### Strain normal to the plane of Ag (hcp) as a function of biaxial strain in the (11-20) plane, and where it meets the target

At what biaxial strain in the (11-20) plane does the strain normal to the plane of Ag (hcp) come to 1.86 %, within 0.20 %? The runs below, done with PBEsol in GPAW 26.7.0, answer this. I should say that runs are possible at -1.5, -0.75, +0.75 and +1.5 % and at nothing in between.

I started at +1.5 %, which gave -1.75 %.

The value so far is too low. Since a crystal that is stretched in a plane usually gets thinner across it, the next setting belongs on the side that corrects this, so I tried -0.75 %, which gives 0.85 %.

A straight line through the last two runs reaches the target at about -1.62 %. The nearest setting available is -1.5 %, which gave 1.77 %.

This result is close enough to 1.86 %, so no further runs are needed. The search took three runs in total.

Here are all the runs described above, in the order I made them.

```
strain (%)  normal strain (%)
1.5                     -1.75
-0.75                    0.85
-1.5                     1.77
```